My aim was to find the pressure for which the band gap of Al2CuAuSe4 (I-4) comes to 0.578 eV with an accuracy of 0.010 eV. I did this with LDA in GPAW 26.7.0. The atomic positions and cell shapes come from a relaxation that I had done before with HSE06. I could only run the calculations at 0, 1, 2 and 4 GPa.

At 0 GPa, where I began, the value came out as 0.465 eV. Since I had started at one end of the range and the result was too low, I could only move in one direction. I chose 1 GPa next, and it gave 0.527 eV. I drew a straight line through my last two results, which crosses the target near 1.8 GPa. The nearest setting available was 2 GPa, giving 0.585 eV. That is close enough to the target of 0.578 eV, and the search ended after three runs.